Mean nearest-neighbour distance of Ti2N (I4_1/amd) as a function of biaxial strain in the (001) plane, and where it meets the target

The task was to find, by calculation with GFN1-xTB in tblite 0.8.0, the biaxial strain in the (001) plane at which Ti2N (I4_1/amd) has a mean nearest-neighbour distance of 2.112 Å within 0.002 Å. Keep in mind that we can run it at -0.75, 0, +0.75 and +1.5 %, and at no other setting.

The first setting tried was 0 %, and it gave 2.080 Å.
The value so far is too low. Since stretching a crystal usually moves its atoms apart, the next setting belongs on the side that corrects this, so I tried +0.75 %, which gives 2.095 Å.
Going by a straight line through the last two points, the target should be reached near +1.60 %. The nearest available setting, +1.5 %, gave 2.111 Å.
That meets the target within the tolerance, so there was no need to go further. In all, the search used three runs.

Here are all the runs described above, in the order I made them.

| strain (%) | mean nearest-neighbour distance (Å) |
|---|---|
| 0 | 2.080 |
| 0.75 | 2.095 |
| 1.5 | 2.111 |